Our question concerns Co3Pd (R-3m): which biaxial strain in the (0001) plane yields a volume per atom of 12.05 Å³ within 0.02 Å³? We proceed by running PBE calculations in VASP 6.6.1. Since calculations could be done at -2.25, -1.5, -0.75 and 0 % only, the question must be answered among these values.

Starting at 0 %, we find 12.17 Å³. At present the result is too high. We know that stretching a crystal usually gives it more volume, and this points towards -1.5 %. That setting gives 11.93 Å³.

Drawing a straight line through the last two results, we expect the target near -0.75 %. We therefore run at -0.75 %, the closest available setting, and obtain 12.05 Å³. Since this is within the tolerance of the target value, the search is complete after three runs.